The question is at which biaxial strain in the (100) plane the in-plane stress of Fe3Ni3Si2 (Pmmm) comes to 2.323 GPa to within 0.300 GPa. It is answered by calculations with PBE in GPAW. The available settings are limited to -2, -1, +1 and +2 %, and each run uses one of these.

Starting at +1 %, the calculation yields 1.521 GPa. At this stage the result is too low, and more stretching needs more tensile stress. Setting +2 % is therefore run next. It gives 2.385 GPa. This meets the target of 2.323 GPa within the tolerance, and the search stops here. An interpolation between runs places the exact value of 2.323 GPa at about +1.93 %.